The strain along [001] under uniaxial stress at which the mean nearest-neighbour distance of MoSi2 (I4/mmm) reaches 2.5539 Å, within 0.0040 Å, was determined from PBE calculations performed with CP2K. No runs are possible at settings other than -2.4, -1.2, 0, +1.2 and +2.4 %.

At 0 %, a value of 2.6078 Å was obtained. The value obtained so far was too high. Since stretching a crystal usually moves its atoms apart, the search moved to -1.2 %, which gave 2.5847 Å.

From a straight line through the two most recent points, the target is expected at about -2.8 %. The run at -2.4 %, the nearest available setting, yielded 2.5543 Å. This is within the tolerance, and the search was therefore ended.

The following table collects every run described in this section, in the sequence in which it was carried out.

```
strain (%)  mean nearest-neighbour distance (Å)
0                                        2.6078
-1.2                                     2.5847
-2.4                                     2.5543
```